For ZnS (wurtzite), we looked for the biaxial strain in the (0001) plane at which the maximum zone-centre phonon frequency without LO shift was 328.0 cm⁻¹, give or take 0.6 cm⁻¹. We ran PBE in VASP at one setting after another. We could only run calculations at -2, -1, 0, +1 and +2 %, so we limited the search to these settings.

At 0 %, the first calculation gave 321.6 cm⁻¹. The value was below the target, but a single run did not show the direction to move in. We tried −1 % next and got 324.9 cm⁻¹. A linear estimate from the last two runs put the target near −1.9 %. We used −2 %, the closest setting we could take, and obtained 328.2 cm⁻¹. This was within the tolerance, so the search stopped here.